Candidates: 11 crystals of three elements. The effective electron mass of each is calculated in turn with PBE in GPAW until one reaches 0.35 mₑ within 0.03 mₑ. Before these calculations, all structures had been relaxed with PBEsol. Candidate minimum direct gaps from earlier calculations are tabulated below.

| candidate | structure | minimum direct gap (eV) |
|---|---|---|
| Ge2OF5 | C2/m | 3.78 |
| MgCdSe2 | P3m1 | 1.39 |
| Zn2AsI | P3m1 | 0.35 |
| Ca4As2O | I4/mmm | 1.41 |
| Zr3HfO8 | P-4m2 | 4.16 |
| Si3SnC4 | Cm | 2.33 |
| SnPbO3 | cubic perovskite | 2.60 |
| Mg3ZnSe4 | P3m1 | 1.99 |
| Na2SnSe3 | P-1 | 1.17 |
| Ti2SnO6 | C222 | 3.52 |
| Cu8SO3 | P-42m | 0.73 |

The choice of candidate follows a trend seen in earlier results for crystals of three elements. There, a larger minimum direct gap mostly comes with a larger effective electron mass. Candidate 1: Ti2SnO6. Result: 1.57 mₑ. The last value is too high. Moving to a smaller minimum direct gap, the next candidate is Zn2AsI, with 0.35 eV. It gives 0.13 mₑ. From a straight line through the two latest results, the target corresponds to a minimum direct gap of about 0.83 eV. The next candidate is Cu8SO3, at 0.73 eV, with a result of 0.37 mₑ. This is the crystal sought, and the search ends.